Which crystal should we pick? The candidates are 11 crystals of four elements. The goal is an effective electron mass of 0.65 mₑ, within 0.03 mₑ. We compute the effective electron mass of each candidate separately, with SCAN in VASP 6.6.1. From earlier calculations, we have the following values of band gap.

```
candidate	structure	band gap (eV)
KYSn2O6	Fm-3m	2.421
SrNbAsO6	P312	2.680
HfGeSn4N8	Pm	0.873
NaMgCuTe2	P-4m2	1.434
BaCaZr2O6	Amm2	3.898
KLaZr2O6	Amm2	3.757
Cs2AgBiCl6	Fm-3m	1.984
KLuZr2O6	Pmm2	4.158
AlIn2SbP2	Imm2	0.580
Sr2ZrPbO6	Fm-3m	2.913
AlIn4AsP4	Imm2	1.125
```

We can use a trend seen in crystals of four elements. Those with a larger band gap mostly have a larger effective electron mass.

Our first calculation is for AlIn4AsP4. It gives 0.09 mₑ.

With the result below the target, the search moved to BaCaZr2O6, whose band gap is larger at 3.898 eV, and obtained 0.74 mₑ.

A linear estimate gives a band gap of about 3.514 eV. We choose KLaZr2O6, whose band gap of 3.757 eV is the closest remaining. The calculation gives 0.72 mₑ.

Since the value exceeds the target, the next candidate should have a smaller band gap. This is Sr2ZrPbO6, at 2.913 eV, which yields 0.37 mₑ.

So far, nothing fits. Our rule, applied to the results, narrows the band gap to the range from 2.913 eV to 3.757 eV. We have no untried crystal in that range. The best we found was KLaZr2O6, at 0.72 mₑ.